Volume per atom of Hf2SiGeO8 (I-4) as a function of biaxial strain in the (110) plane

At which biaxial strain in the (110) plane does the volume per atom of Hf2SiGeO8 (I-4) reach 10.12 Å³, within 0.03 Å³? MACE-MPA-0 calculations in MACE are used to find out. Calculations are available only at -2.4, -1.2, 0, +1.2 and +2.4 %.

We start at +2.4 % and obtain 10.56 Å³. Because stretching a crystal usually gives it more volume, a value that is too high points to 0 % as the next setting. That run gives 10.25 Å³.

By a linear estimate, the target lies at about -1.0 %. The next run uses -1.2 %, the nearest available, and gives 10.11 Å³. With the result this close to 10.12 Å³, within the tolerance, no further runs are needed. The search took three runs.